The objective was a minimum direct gap of 1.606 eV (tolerance 0.005 eV) for WMoSe2S2 (Pm), adjusted through the biaxial strain in the (001) plane. Runs were done in GPAW 26.7.0 with HSE06@PBE. All calculations used structures previously relaxed at the PBE+D3(BJ) level. The calculations could be set up at -1.5, -1, -0.5 and 0 % and at no other settings.

Run one was done at 0 % and gave 1.618 eV.
The initial setting was at one end of the range, and the result was too high. All remaining candidates lay on one side of it. The next run used -1 % and gave 1.562 eV.
The runs at -1 % and 0 % fell on either side of the target. The intermediate setting -0.5 % gave 1.591 eV.
Between the neighbouring settings -0.5 % and 0 % the result crossed 1.606 eV, but no available setting came within the tolerance. The best result was 1.618 eV, from 0 %. A linear estimate placed the crossing near -0.22 %.